**Searching among crystals of space group I-4m2 for a target maximum zone-centre phonon frequency without LO shift**

To find a crystal with a maximum zone-centre phonon frequency without LO shift of 747.6 cm⁻¹, within 20.0 cm⁻¹, among 9 crystals of space group I-4m2, the candidates are calculated successively with SevenNet-0 in SevenNet 0.13.0. The volume per atom of each candidate is known from earlier calculations and is listed below.

| candidate | volume per atom (Å³) |
|---|---|
| Zn3Se2S | 22.46 |
| TiMoC | 12.79 |
| Cd3Se2S | 28.68 |
| Hg3Se2S | 29.55 |
| ZrVNiSi2 | 14.80 |
| TiAl2Ir | 14.94 |
| Si2Ge3Sn | 24.10 |
| TiNbAl2 | 16.74 |
| NbSi2BiO8 | 11.96 |

The choice is guided by a trend in earlier results for crystals of space group I-4m2: those with a larger volume per atom mostly show a lower maximum zone-centre phonon frequency without LO shift.

Si2Ge3Sn is calculated first and gives 333.8 cm⁻¹. Being too low, this value points to a crystal with a smaller volume per atom. ZrVNiSi2, with 14.80 Å³, is calculated next and gives 476.6 cm⁻¹. To raise the result, the search moves to a smaller volume per atom, selecting NbSi2BiO8 (11.96 Å³). The value obtained is 996.8 cm⁻¹. A straight line through the last two results places the target at a volume per atom of about 13.32 Å³. Of the remaining candidates, TiMoC comes closest, with 12.79 Å³, and gives 750.1 cm⁻¹. With this value, the crystal meets the target of 747.6 cm⁻¹ and the search is complete after four runs.